Identifying a crystal with a specified density among crystals that contain platinum

We sought the crystal among 15 crystals that contain platinum whose density is 19.1 g/cm³, within 0.5 g/cm³. The density was calculated for one candidate at a time with r2SCAN in the unnamed plane-wave code.

The mean atomic mass of each candidate is already known and is listed below.

```
candidate,mean atomic mass (u)
CoPtSiGe (P2_1/m),89
NiPt (CsCl type),127
AuPt (WC type),196
SrPt2Si (P6_222),126
Cs2PtC2 (P-3m1),97
CrPdPt3 (Cm),149
Pt4Mo (I4/m),175
NiPtGe (P4/nmm),109
Zr2TiPtSi4 (Pm),67
PtIrRu3Si5 (P4mm),83
TiNi2Pt (Heusler),90
PtRhIr2 (P4/mmm),171
PtIrSi (half-Heusler),138
AuPtSn2 (P-3m1),157
PtSiGe (P4/mmm),99
```

The search is guided by a trend seen in earlier results for crystals that contain platinum. In these, a higher mean atomic mass is mostly accompanied by a higher density.

1. We started with NiPt, which gave 16.3 g/cm³.
2. With the result below the target, we turned to CrPdPt3, whose mean atomic mass of 149 u is higher. It yielded 16.5 g/cm³.
3. Since the value was below the target, we chose a crystal with a higher mean atomic mass. The choice was PtRhIr2, at 171 u, which gave 19.3 g/cm³.

It is therefore the crystal that was looked for. The search required three runs.